**Finding the pressure that gives SmTi2AlN (P4/mmm) a target lattice parameter a**

We look for the pressure that brings the lattice parameter a of SmTi2AlN (P4/mmm) to 4.237 Å, with a tolerance of 0.002 Å. Each run uses SevenNet-0 in SevenNet. You can run the calculation only at 0, 1.5, 3 and 4.5 GPa.

The first run, at 0 GPa, gives 4.253 Å.
So far the result is too high. We know that pressure usually shortens the lattice parameters. This tells us which side to search, and the next run uses 1.5 GPa, which gives 4.237 Å.
That meets the target within the tolerance. The search ends here, after two runs.